Identifying, among crystals with the antifluorite structure, a crystal with a given maximum zone-centre phonon frequency without LO shift

Which of 11 crystals with the antifluorite structure comes to a maximum zone-centre phonon frequency without LO shift of 158.31 cm⁻¹, within 8.00 cm⁻¹, was determined through successive PBE calculations in VASP 6.6.1, one candidate per run. Earlier calculations give the mean nearest-neighbour distance for each candidate, as shown below.

| candidate | mean nearest-neighbour distance (Å) |
|---|---|
| Rh2P | 2.401 |
| Cs2S | 3.563 |
| Co2P | 2.232 |
| Mg2Si | 2.754 |
| Be2Sn | 2.517 |
| Ir2P | 2.420 |
| K2S | 3.233 |
| V2Ni | 2.419 |
| Ti2Ni | 2.531 |
| Zn2Pt | 2.588 |
| Li2Se | 2.600 |

Earlier results for crystals with the antifluorite structure show that those with a larger mean nearest-neighbour distance mostly have a lower maximum zone-centre phonon frequency without LO shift, and this trend guided the choice.

1. The search begins with Cs2S, which gives 119.08 cm⁻¹.
2. The value being too low, the search turns to K2S, which has a smaller mean nearest-neighbour distance (3.233 Å). Its calculated value is 156.16 cm⁻¹.

This crystal is therefore the one that was sought, and the search ended there.